This search asks which share of Zr replaced by Al gives Zr (fcc) a volume per atom of 19.197 Å³, within 0.300 Å³. The calculations are done with PBE in Quantum ESPRESSO 7.5. Runs can be done at 0, 25, 50, 75 and 100 %, but not at any setting in between or beyond.

The search begins at 75 %, with a result of 17.274 Å³.

That is too low, and one run does not show which way to go, so a second run is made at 50 %. It gives 19.296 Å³.

This lies within the tolerance, and we stop here after two runs.

Exactly 19.197 Å³ would correspond to about 51.2 %, interpolating between the runs.